The target is a lattice parameter a of 2.7593 Å for Al2CoNi (P4/mmm). A deviation of up to 0.0030 Å is acceptable. We change the pressure and calculate with r2SCAN in the unnamed code. Only the following settings can be chosen for a run: 0, 4, 8, 12 and 16 GPa.

Let us start with 0 GPa. The result is 2.8261 Å. The current value is too high. Here the physics helps, since pressure usually shortens the lattice parameters. The next setting is therefore 8 GPa. It gives 2.7908 Å. From the last two runs, a linear estimate gives about 15.1 GPa. The nearest available setting is 16 GPa. It yields 2.7603 Å. That is what we wanted. The target of 2.7593 Å is reached within the tolerance, and the search ends after three runs.